Task: find the biaxial strain in the (111) plane at which the mean nearest-neighbour distance of KF (rock salt) reaches 2.748 Å within 0.002 Å, using PBE calculations in VASP. Only the settings 0, +1.2, +2.4 and +3.6 % are available for runs.

The first run, at 0 %, gives 2.711 Å. The value is too low. Since stretching a crystal usually moves its atoms apart, the next setting is +1.2 %, which gives 2.723 Å.

A straight line through the last two runs reaches the target near +3.7 %. The nearest available setting, +3.6 %, gives 2.748 Å. This lies within the tolerance. Done after three runs.

In order, the runs were as follows.

```
strain (%)	mean nearest-neighbour distance (Å)
0	2.711
1.2	2.723
3.6	2.748
```